The goal is a crystal with a mean nearest-neighbour distance of 2.579 Å, within 0.020 Å. The candidates are 11 crystals of four elements. We compute them one after another with PBE in VASP.

The following table gives the known mean atomic mass for all candidates.

| candidate | mean atomic mass (u) |
|---|---|
| LiBe2SiGe (P4/nmm) | 25 |
| BaTi2PbO6 (Amm2) | 54 |
| MnFeNi2P2 (Pmn2_1) | 48 |
| Li2IrOsO6 (R-3) | 49 |
| VInCd2As4 (I-4) | 86 |
| Cs2MnTlF6 (Fm-3m) | 64 |
| NaTiNb2O6 (P4/mmm) | 35 |
| NdCoAuSi3 (P-6m2) | 81 |
| TiAl4Co2Pt (Amm2) | 59 |
| NaSbTeSe (R3m) | 88 |
| Co3PdSi2Ge2 (Pm) | 61 |

Among crystals of four elements, those with a higher mean atomic mass mostly have a larger mean nearest-neighbour distance, according to earlier results. The search uses this trend. We start with NaSbTeSe, which gives 2.996 Å. This exceeds the target. The next candidate has a lower mean atomic mass. We choose TiAl4Co2Pt, with 59 u, which yields 2.528 Å. The last two results define a straight line. It meets the target at a mean atomic mass of roughly 62 u. We take Co3PdSi2Ge2 (61 u), the nearest candidate left, and obtain 2.330 Å. Against the rule of thumb, Co3PdSi2Ge2 increases the distance to the target. The mean atomic mass is thus not all that counts. Since the value is below the target, we try NdCoAuSi3, with a higher mean atomic mass of 81 u. This gives 2.577 Å. The search is complete after four runs, as this crystal meets the target within the tolerance.